Biaxial strain in the (010) plane required for a specified volume per atom in W2TeSe3 (Imm2)

At which biaxial strain in the (010) plane does the volume per atom of W2TeSe3 (Imm2) come to 20.681 Å³, within 0.020 Å³? Calculations with PBE+D3(BJ) in VASP 6.6.1 answer this. Only the settings -1.5, -1, -0.5 and 0 % can be run.

Run 1 at 0 %: 21.017 Å³.

The current value is too high. Since stretching a crystal usually gives it more volume, the next run uses −1 %. It gives 20.690 Å³. The target of 20.681 Å³ is met within tolerance, and the search stops here.